Which pressure gives ZrHf (Cmmm) a density of states near the Fermi level of 1.606 states/eV per atom? A deviation of up to 0.004 states/eV per atom is accepted. The density of states near the Fermi level is calculated with PBE in FLEUR. The available settings are 0, 1.5, 3 and 4.5 GPa. No others can be computed.

The first setting tried is 0 GPa. It yields 1.634 states/eV per atom. The result is too high, and the first run sat at the edge of the range. So only one direction is left. Running 3 GPa gives 1.577 states/eV per atom.

By a linear estimate, the target lies at about 1.5 GPa. The closest available setting is 1.5 GPa, and it gives 1.605 states/eV per atom. The target is 1.606 states/eV per atom, and this result lies within the tolerance. We stop here.